The question was at which biaxial strain in the (0001) plane Ti2O (CdI2 type) would have a volume per atom of 11.645 Å³, to within 0.040 Å³. Calculations with PBE in CP2K were used to answer it. Runs were possible only at the settings -4.5, -3, -1.5 and 0 %, so the calculations were limited to these values.

The search began at -1.5 %, with a result of 12.115 Å³. At this point the value was too high. From physics, stretching a crystal usually gives it more volume. Following this, -3 % was run next and gave 11.870 Å³.

From a straight line through the two most recent runs, the target lay at about -4.4 %. The next run was made at -4.5 %, the nearest available setting, and gave 11.625 Å³. This met the target of 11.645 Å³ within the tolerance, so the search was complete.

The table below gives every run that was made, in the order in which it was done.

| strain (%) | volume per atom (Å³) |
|---|---|
| -1.5 | 12.115 |
| -3 | 11.870 |
| -4.5 | 11.625 |